The search is for one of 11 crystals that contain sulfur with a density of 8.91 g/cm³, give or take 0.20 g/cm³. Each candidate is calculated in turn with PET-MAD-S 1.6 in UPET 0.3.1. Each candidate's mean atomic mass is known in advance, as the table shows:

| candidate | mean atomic mass (u) |
|---|---|
| Ga4Au4TeSe6S (Amm2) | 106.3 |
| Pt2Te2SeS (Pm) | 126.1 |
| TiWMoSnS8 (P-1) | 58.6 |
| Zn6TeSe3S2 (P3m1) | 68.4 |
| Mg2Ag2CS (P4mm) | 51.4 |
| Mg2SeS (P3m1) | 39.9 |
| Y2S3 (P-3m1) | 54.8 |
| KCuS2 (Cmcm) | 41.7 |
| Ni3SnPbS2 (R-3m) | 80.9 |
| PdPt2S3 (Cmc2_1) | 98.8 |
| LuS (rock salt) | 103.5 |

Among crystals that contain sulfur, a higher mean atomic mass has mostly gone together with a higher density in earlier results. That helps decide which candidate to try.

The first candidate is Ga4Au4TeSe6S, with a density of 4.88 g/cm³.

That is too low, so the next pick has a higher mean atomic mass: Pt2Te2SeS, at 126.1 u. It gives 8.92 g/cm³.

With this result, the search is over: this is the crystal we wanted, found after two runs.